## Which pressure gives the wanted lattice parameter c for Al2SbAs (P-4m2)

The question was which pressure brings the lattice parameter c of Al2SbAs (P-4m2) to 5.873 Å, give or take 0.005 Å. I answered it with r2SCAN runs in GPAW. We can only run it at 0, 1, 2, 3 and 4 GPa.

I began with a run at 4 GPa. It came out at 5.823 Å. The value is too low. From physics, pressure usually shortens the lattice parameters. So the next run uses 3 GPa. The result is 5.848 Å.

A straight line through the last two runs reaches the target at about 2.0 GPa. The nearest available setting is 2 GPa. It gave 5.874 Å. This lies within the tolerance of the target. The search took three runs.